The question is at which share of P replaced by N the density of TaNbP2 (Imm2) reaches 9.98 g/cm³, within 0.10 g/cm³. I answer it with PBEsol calculations in VASP. Keep in mind that the setup allows 0, 25, 50, 75 and 100 % and nothing else.

Starting at 100 %, I get a value of 11.76 g/cm³. The first run was made at an extreme of the available settings, and the value obtained was too high. Only the settings on one side therefore remain, and 75 % is taken next. It gives 10.80 g/cm³.

A straight line through the last two results points to about 54 %. I run 50 %, the closest setting available, and it gives 9.94 g/cm³. This lies within the tolerance, so I stop the search.